To find the pressure at which TlPbI2Br (Pmmm) has a minimum direct gap of 1.30 eV (within 0.01 eV), calculations were run with WC using FLEUR. The calculations use structures that had first been relaxed with r2SCAN. The data set contains runs for 0, 0.5, 1, 1.5 and 2 GPa, and for no other settings.

A first run is made at 0 GPa. It gives 1.35 eV. The search started at one end of the available settings. That first value is too high, so the remaining candidates all lie on one side, and 1 GPa comes next. Its result is 1.26 eV. The last two runs define a straight line that meets the target at about 0.56 GPa. The nearest setting available is 0.5 GPa, where the calculation gives 1.30 eV. That lies close enough to the target of 1.30 eV, so no further runs are needed.

The runs described above are summarised in the table below, in the order in which they were performed.

| pressure (GPa) | minimum direct gap (eV) |
|---|---|
| 0 | 1.35 |
| 1 | 1.26 |
| 0.5 | 1.30 |